**Tuning the density of Si5Ge (P3m1) through the biaxial strain in the (0001) plane**

For Si5Ge (P3m1), where does the density hit 2.814 g/cm³, to within 0.005 g/cm³, as we vary the biaxial strain in the (0001) plane? We find out with PBEsol in VASP 6.6.1. Keep in mind, though, that runs are possible at 0, +0.75, +1.5 and +2.25 % and nowhere in between.

First we try 0 %. That gives 2.884 g/cm³.

What we have so far is too high. Physics helps here: stretching a crystal usually lowers its density. Following that, the next setting is +1.5 %, and it gives 2.817 g/cm³.

That result is within the tolerance, and the search ends.